This search sought the shear strain between [110] and [001] giving PbTe (rock salt) a band gap of 1.138 eV, within 0.020 eV. All runs used HSE06 with VASP. Runs were possible only at 0, +1.2, +2.4 and +3.6 %.

Run 1 was made at 0 % and gave 1.186 eV.

An initial value above the target, obtained at the limit of the range, left settings on only one side to try. Next was +1.2 %: 1.100 eV.

Results for the neighbouring settings 0 % and +1.2 % fell on either side of 1.138 eV, both outside the tolerance, so no setting was found. Interpolating linearly gave about +0.7 %. The closest run was +1.2 %, with 1.100 eV.